Which of 11 crystals of four elements had a mean nearest-neighbour distance of 2.5492 Å, within 0.0300 Å? To find out, we calculated the mean nearest-neighbour distance of one candidate at a time, using PBE+D3(BJ) in the unnamed code.

The table below lists the mean atomic mass of each candidate, which was already known before the search.

```
candidate	structure	mean atomic mass (u)
In4TeSeS2	Cm	91
Nb2W2Te3S5	Cm	91
Ti4BrN4Cl3	Fmm2	36
Ta2PdP3F3	Cm	69
GaIn2Te2S2	Pm	88
GaIn7TeSe7	P3m1	97
ZrSnSe2S2	Pm	72
GaIn3Se2S2	P3m1	80
LiGeH3O3	Pna2_1	16
HfTaTe2Se2	Cm	129
In2CdSiO4	P-3m1	54
```

From earlier results we knew that, for crystals of four elements, the mean nearest-neighbour distance mostly rose with the mean atomic mass. So when we needed a larger mean nearest-neighbour distance, we looked at candidates with a higher mean atomic mass.

The first candidate was GaIn7TeSe7, and its mean nearest-neighbour distance came out as 2.6632 Å. Since the value was too high, the next candidate needed a lower mean atomic mass. We took GaIn2Te2S2 (88 u), which gave 2.5844 Å. A straight line through the last two results put the target at a mean atomic mass of about 84 u. Of the candidates left, GaIn3Se2S2 came nearest (80 u), and it gave 2.5552 Å. This was the crystal we had been looking for, so the search stopped here.